Calculations with LDA in Quantum ESPRESSO are used to find the share of Si replaced by Ge at which the volume per atom of SiC (zinc blende) equals 10.49 Å³ to within 0.08 Å³. Only the settings 0, 25, 50, 75 and 100 % were available for the runs.

At 75 %, the first run yields 11.23 Å³. This is too high, and a single run does not show which way to go, so a second run is made at 100 %. It gives 11.62 Å³. According to a linear estimate from the last two runs, the target lies near 28 %. The closest available setting, 25 %, gives 10.47 Å³. This is within the tolerance, so the search ends here.